**A search among films with (010) faces for a chosen net spin moment per atom**

Here the question is which of 11 films with (010) faces reaches a net spin moment per atom of 2.04 μB, give or take 0.08 μB. The net spin moment per atom is computed for one candidate at a time, with PBE in Quantum ESPRESSO.

The density of states near the Fermi level of each candidate is known from earlier calculations and is listed in the table below.

| candidate | crystal structure | film | DOS within 0.2 eV of the Fermi level (states/eV per atom) |
|---|---|---|---|
| MnFe2(010) | Cmmm | 8.0 Å | 1.168 |
| MgCu2O3(010) | Pmmn | 19.0 Å | 0.387 |
| Fe5Ni(010) | Cmmm | 6.0 Å | 1.147 |
| Fe3Co2Ni(010) | Cmmm | 17.5 Å | 0.940 |
| NbMnB2(010) | Amm2 | 4.8 Å | 0.780 |
| FeCoB2(010) | P2_1/m | 9.0 Å | 0.635 |
| Co3NiCu(010) | Imm2 | 5.3 Å | 1.250 |
| CoNiPt(010) | Imm2 | 7.3 Å | 1.397 |
| CoNi3Pd2(010) | Amm2 | 5.6 Å | 1.499 |
| Ti4GaCdSi2(010) | – | 10 Å, Cd at the surface | 0.886 |
| Ti2CrN3(010) | Immm | 6.3 Å | 0.366 |

The choice is guided by earlier results for films with (010) faces, in which a higher density of states near the Fermi level mostly goes with a larger net spin moment per atom.

The first candidate is Fe5Ni(010), and its net spin moment per atom comes out as 2.42 μB. Since the result is above the target, the next candidate should have a lower density of states near the Fermi level. We choose Fe3Co2Ni(010) (0.940 states/eV per atom), which gives 2.10 μB. That is within the tolerance, so the search ends with this crystal.